The aim is to find the biaxial strain in the (001) plane that brings the in-plane stress of AgAu2N (P4/mmm) to 1.48 GPa, to within 0.30 GPa. Each run is a calculation with PBEsol in VASP. Calculations are available only at -1, -0.5, +0.5 and +1 %.

The search begins at -0.5 %, which gives -1.46 GPa.

The value found up to this point is too low. More stretching needs more tensile stress, so the search moves to +1 %, where the result is 2.62 GPa.

The last two runs, joined by a straight line, point to about +0.58 %. The nearest setting on offer is +0.5 %. It gives 1.36 GPa.

This meets the target of 1.48 GPa within the tolerance, which ends the search.